Among crystals of space group I4/mmm that contain molybdenum, a crystal with the right density

Among 15 crystals of space group I4/mmm that contain molybdenum, the search looks for one whose density comes to 13.63 g/cm³, give or take 0.40 g/cm³, calculating candidates one by one with LDA in SIESTA 5.4.2.

For every candidate, the mean atomic mass is known in advance and given in the following table.

<table>
<tr><th>candidate</th><th>mean atomic mass (u)</th></tr>
<tr><td>Mo</td><td>96</td></tr>
<tr><td>Ru2MoSi6</td><td>52</td></tr>
<tr><td>Mo4N3</td><td>61</td></tr>
<tr><td>MoSi2</td><td>51</td></tr>
<tr><td>Hf2Mo3N5</td><td>71</td></tr>
<tr><td>WMoO6</td><td>47</td></tr>
<tr><td>Re2MoO9</td><td>51</td></tr>
<tr><td>Sr2MoO4</td><td>48</td></tr>
<tr><td>TaW2Mo2</td><td>148</td></tr>
<tr><td>WMo2</td><td>125</td></tr>
<tr><td>Hf2MoSi6</td><td>69</td></tr>
<tr><td>W2MoSi6</td><td>70</td></tr>
<tr><td>Ta2MoSi6</td><td>70</td></tr>
<tr><td>MoN</td><td>55</td></tr>
<tr><td>Pt3Mo</td><td>170</td></tr>
</table>

The choice is guided by a trend seen in earlier results for crystals of space group I4/mmm that contain molybdenum: those with a higher mean atomic mass mostly have a higher density as well.

The first candidate is Hf2MoSi6, and its density comes out at 7.86 g/cm³. Since the value is below the target, the search moves to a crystal with a higher mean atomic mass, namely WMo2 (125 u), which gives 13.63 g/cm³. This result is close enough to the target of 13.63 g/cm³, which makes this crystal the one sought.